# Screening crystals that contain zirconium by band gap

The search covers 12 crystals that contain zirconium and looks for a band gap of 0.5 eV ± 0.1 eV. Each candidate gets its own WC calculation in SIESTA 5.4.2.

Earlier calculations give the mean nearest-neighbour distance of each candidate:

```
candidate   structure  mean nearest-neighbour distance (Å)
NaZr2BiO6      P4/mmm                                2.212
ZrTiO4          P-4m2                                1.990
Zr3HfO8          C222                                2.063
ZrVSi2         P2_1/m                                2.506
ZrC2           P6/mmm                                2.040
ZrHfTiGeO8       Pmmm                                1.969
ZrN         NiAs type                                2.286
Sr2ZrTiO6        I4/m                                2.102
Mg2ZrHfO6      P4/mmm                                2.194
MgScZr6Si8         C2                                2.576
ZrSi5C6          P3m1                                1.924
Zr2HfTiS8       P-42m                                2.441
```

For crystals that contain zirconium, earlier results link a larger mean nearest-neighbour distance to a smaller band gap in most cases. The search uses this to pick candidates.

The candidate MgScZr6Si8 goes first and gives 0.0 eV.

The result stays under the target. The next candidate, Zr2HfTiS8, has a smaller mean nearest-neighbour distance (2.441 Å) and gives 0.5 eV.

This crystal is the one the search looks for, and the search ends after two runs.